I want to find the pressure at which the minimum direct gap of ZnSnS2 (P-6m2) reaches 1.062 eV, within 0.020 eV, using HSE06@PBE calculations in GPAW 26.7.0. The crystal structures had been relaxed with rev-vdW-DF2 before these calculations. For this, I am restricted to runs at 0, 0.5, 1 and 1.5 GPa.

The first run, at 0 GPa, gives 1.504 eV. My starting point was already at the end of the range, and the result there was too high. That leaves only one direction to go, so the next run was 1 GPa, which gave 1.179 eV.

The linear estimate from the last two runs is about 1.36 GPa. I used 1.5 GPa, the closest setting, and got 1.060 eV. This is within tolerance, so the search ends after three runs.